A target maximum zone-centre phonon frequency without LO shift among crystals that contain zinc

Calculations with PBEsol in VASP 6.6.1 search 9 crystals that contain zinc for a maximum zone-centre phonon frequency without LO shift of 330.5 cm⁻¹, within 10.0 cm⁻¹. One candidate is calculated at a time.

The table below gives the known mean atomic mass of every candidate.

| candidate | structure | mean atomic mass (u) |
|---|---|---|
| ZnTe | P6_222 | 96 |
| ZnCd3O4 | Cmmm | 58 |
| ZnPbTeSe | R3m | 120 |
| NaZn2TlF6 | Pmm2 | 47 |
| MgZnCu2 | Heusler | 54 |
| ZnHg2Te2S | Imm2 | 126 |
| Cs4ZnCl6 | Im-3m | 74 |
| MgZnO2 | I-42d | 30 |
| Mg5ZnSe6 | P4/mmm | 55 |

In crystals that contain zinc, the mean atomic mass and the maximum zone-centre phonon frequency without LO shift mostly move in opposite directions, as earlier results show. Those with a higher mean atomic mass thus tend to have a lower maximum zone-centre phonon frequency without LO shift. This guided the search.

The search begins with ZnTe, which gives 202.3 cm⁻¹. The result is below the target. So the next candidate has a lower mean atomic mass: ZnCd3O4, at 58 u. It gives 479.0 cm⁻¹. By a linear estimate, the target lies at a mean atomic mass of about 78 u. The nearest candidate left is Cs4ZnCl6 (74 u). It gives 203.3 cm⁻¹. Of the values computed in three runs, the one for Cs4ZnCl6 (203.3 cm⁻¹) came closest. By those results and the search rule, the wanted crystal should have a mean atomic mass between 58 u and 74 u. No untried candidate falls there, so the search ends without a result.